Problem: at which biaxial strain in the (0001) plane does the band gap of AlBN2 (R3m) reach 3.63 eV, to within 0.01 eV? This is answered by calculations with r2SCAN in VASP. Only -2, -1, 0, +1 and +2 % may be used as settings for the runs.

We start at 0 % and obtain 3.78 eV.

The value is above the target. With a single run the direction is unknown, so we try -2 %, which gives 3.63 eV. This falls within the tolerance, which ends the search.